WSi2 (P6_222): the biaxial strain in the (11-20) plane is sought at which the minimum optical phonon frequency equals 153.2 cm⁻¹ within 0.3 cm⁻¹. Runs use PET-MAD-S 1.6 in UPET. Runs are available only at -2, -1, 0, +1 and +2 %.

The search begins at 0 %, with a result of 152.6 cm⁻¹. Too low. With one run the direction is unknown, so a second run is made at +1 %: 147.9 cm⁻¹. Wrong direction. The next run, at −1 %, gives 153.4 cm⁻¹. The result lies within tolerance. Total: three runs. Interpolation between runs puts exactly 153.2 cm⁻¹ at about −0.75 %.